The aim is a mean nearest-neighbour distance of 2.7350 Å for Nb2CuRu (P4/mmm), within 0.0006 Å. The strain along [001] under uniaxial stress required is searched for with PET-OMat-S in UPET. No settings other than -3, -2, -1 and 0 % were considered in the runs.

At 0 %, the first run yields 2.7396 Å. It is known that stretching a crystal usually moves its atoms apart. As the current value is too high, −2 % is run next and gives 2.7309 Å. From the last two runs, a straight line suggests about −1.1 %. The closest setting available is −1 %, which yields 2.7349 Å. The target of 2.7350 Å is met within the tolerance, and the search is stopped.

The runs are summarised in the following table, in the order in which they were carried out.

```json
[
  {"strain (%)": 0, "mean nearest-neighbour distance (Å)": 2.7396},
  {"strain (%)": -2, "mean nearest-neighbour distance (Å)": 2.7309},
  {"strain (%)": -1, "mean nearest-neighbour distance (Å)": 2.7349}
]
```